At which biaxial strain in the (100) plane does the density of CoGeSnO4 (Pm) reach 4.57 g/cm³, within 0.01 g/cm³? Calculations with PBE in GPAW answer this. Calculations can be done for -3.6, -2.4, -1.2 and 0 % and for no other setting.

The first run, at -1.2 %, gives 4.46 g/cm³. The current value is too low. The next setting follows from physics, because stretching a crystal usually lowers its density. We choose -2.4 %. It yields 4.56 g/cm³. This falls within the tolerance of the target value, 4.57 g/cm³. The search ends after two runs.